The c-axis lattice thermal conductivity at 300 K of NaTlO2 (R-3m) is to be brought to 4.43 W/(m K), within 0.08 W/(m K). The required biaxial strain in the (0001) plane is found by runs with PET-MAD-S 1.6, done in UPET 0.3.1. Calculations can be carried out at -3, -2, -1 and 0 %, and at no other settings.

The first run is made at 0 %. It gives 4.06 W/(m K). Too low a value was returned by the first run. That run had been made at an extreme setting. For this reason the remaining candidates all lie on one side, and -1 % is taken next. The result is 4.24 W/(m K). By a linear estimate, about -2.1 % is needed. This is rounded to -2 %. There, 4.66 W/(m K) is obtained. The target of 4.43 W/(m K) is bracketed by -2 % and -1 %. These settings are neighbours, so nothing lies between them. Neither result is within the tolerance. -1 % gives the closest value, 4.24 W/(m K). The estimate from a straight line between the two is about -1.5 %.